This page tracks a search among 9 crystals that contain gallium. The goal is a minimum optical phonon frequency of 56.6 cm⁻¹, give or take 3.0 cm⁻¹. Candidates are calculated one by one with PET-OMat-S in UPET. Earlier calculations give the bulk modulus of each candidate. The table below lists them.

\begin{tabular}{lr}
\hline
candidate & bulk modulus (GPa) \\
\hline
YGa2Pt2 (I4/mmm) & 115.9 \\
Mn5Ga3 (P6\_3/mcm) & 75.5 \\
Ga2Cu (P4/mmm) & 72.2 \\
Sc2GaFe3 (P6\_3/mmc) & 93.8 \\
Ga4B3Sb7 (R3m) & 58.0 \\
Ga4Sb3As (P-43m) & 47.2 \\
Ga2InAsP2 (Imm2) & 63.7 \\
Al2GaP2N (Imm2) & 99.8 \\
Sc2AlGa2N5 (R3m) & 199.8 \\
\hline
\end{tabular}

The choice is guided by earlier results for crystals that contain gallium. They show that a higher bulk modulus mostly comes with a higher minimum optical phonon frequency.

We start with Al2GaP2N. The result is 110.7 cm⁻¹.

This is too high. So we pick a crystal with a lower bulk modulus: Ga4Sb3As, at 47.2 GPa. It gives 54.5 cm⁻¹.

This crystal meets the target of 56.6 cm⁻¹ within the tolerance. We stop here, after two runs.